## Films with (100) faces: which one has the wanted ionisation energy

Among 11 films with (100) faces, one with an ionisation energy of 4.31 eV is sought, within 0.20 eV. The candidates are calculated one by one with LDA in SIESTA 5.4.2. Before these calculations, all structures had been relaxed with PBEsol.

Earlier calculations give the band gap for every candidate. They are listed here.

| candidate | crystal structure | film | band gap (eV) |
|---|---|---|---|
| CsNa3O2(100) | C2/m | 6.7 Å | 1.11 |
| TaAlO4(100) | C2/m | 5.8 Å | 4.19 |
| AlNO4(100) | P2_1 | 7.8 Å | 2.07 |
| MgCdF4(100) | Cmmm | 13.9 Å | 2.90 |
| ScInO3(100) | C2/m | 23.0 Å | 2.02 |
| Ag2Se(100) | P2_12_12_1 | 9.0 Å | 0.96 |
| Sr2ZrHfO6(100) | I4/m | 11.5 Å | 3.78 |
| Mg3Zn2O5(100) | C2/m | 13.0 Å | 0.29 |
| ZnGeN2(100) | Pna2_1 | 5.4 Å | 1.61 |
| Ga4InAs5(100) | I-4 | 4.6 Å | 0.51 |
| Zn3Hg2Te5(100) | I-4m2 | 8.8 Å | 1.23 |

Among films with (100) faces, a larger band gap usually goes with a higher ionisation energy. The search uses this to pick the next candidate.

The first crystal tried is Zn3Hg2Te5(100), with an ionisation energy of 5.13 eV. This is too high. So a crystal with a smaller band gap is next: Ga4InAs5(100), with 0.51 eV. It gives 4.83 eV. The value exceeds the target. The search moves to a smaller band gap. Mg3Zn2O5(100) has 0.29 eV and gives 4.25 eV. The result is within the tolerance of the target. This crystal is the answer, found after three runs.